Tuning the minimum direct gap of LaInO3 (Pnma) by strain along [010] under uniaxial stress

Target: a minimum direct gap of 2.762 eV for LaInO3 (Pnma), within 0.004 eV. Setting varied: strain along [010] under uniaxial stress. Method: PBE in VASP. Values are available at -1.5, -0.75, 0, +0.75 and +1.5 %. Other settings have no entries.

We start at −0.75 %. This gives 2.740 eV. The result is below the target. A second run at 0 % shows the direction. It gives 2.719 eV.

A linear estimate places the target at about −1.54 %. So the next run is at −1.5 %, which gives 2.759 eV. That is within the tolerance. In total the search took three runs.